We look for the biaxial strain in the (100) plane at which the in-plane stress of SiGe3 (C2/m) reaches -1.60 GPa, within 0.30 GPa, using Tersoff in LAMMPS 22 Jul 2025. We can run at -1.6, -0.8, +0.8 and +1.6 % only.

Starting at +0.8 %, the calculation yields 1.50 GPa. Next comes -0.8 %, chosen because more stretching needs more tensile stress and the value so far is too high. This run gives -1.58 GPa. This lies within the tolerance of the target, so the search ends after two runs.